Work function across films that contain zinc: finding a match to the target

The aim is to find, among 8 films that contain zinc, a crystal whose work function is 4.93 eV to within 0.05 eV. Each candidate is calculated in turn with PBEsol using VASP. For each candidate, the mean nearest-neighbour distance is known from previous calculations and is shown below.

| candidate | crystal structure | film | mean nearest-neighbour distance (Å) |
|---|---|---|---|
| Zn2Ag3Sn3(111) | – | 9 Å, Sn at the surface | 2.765 |
| ZnNiSn2(11-20) | P-3m1 | 8.3 Å | 2.531 |
| Hf2ZnRe(110) | Heusler | 9.2 Å | 2.736 |
| ZnO(110) | rock salt | 4.5 Å | 2.084 |
| ZnCuO2(11-20) | P3m1 | 4.8 Å | 1.863 |
| ZnGa2(0001) | – | 7 Å, Ga at the surface | 2.612 |
| TiZn3(111) | Cu3Au type | 11.1 Å | 2.679 |
| ZnFeNi2(110) | Pmmm | 8.1 Å | 2.412 |

Among films that contain zinc, earlier results indicate that a larger mean nearest-neighbour distance usually goes with a smaller work function. That trend is used to guide the search. Starting with ZnNiSn2(11-20), the calculation gives 4.53 eV. The value falls short, so the next choice is ZnFeNi2(110), whose mean nearest-neighbour distance of 2.412 Å is smaller. Its result is 4.95 eV. This crystal fits the requirement, so no further candidates need to be checked.